At which biaxial strain in the (001) plane does the mean nearest-neighbour distance of AlBN2 (Cm) come to 1.5878 Å, to within 0.0004 Å? This question is addressed through PBE calculations carried out in VASP. Only the settings -1, -0.5, 0, +0.5 and +1 % are open to calculation in the present work.

The initial run was made at 0 % and produced 1.5925 Å. It is established that stretching a crystal usually moves its atoms apart. Given that the value so far is too high, the next setting to examine is −0.5 %, and its result is 1.5901 Å. A straight line through the last two runs reaches the target at about −0.98 %. The nearest available setting is −1 %, which gave 1.5876 Å. This lies within the tolerance of the target, and the search is concluded after three runs.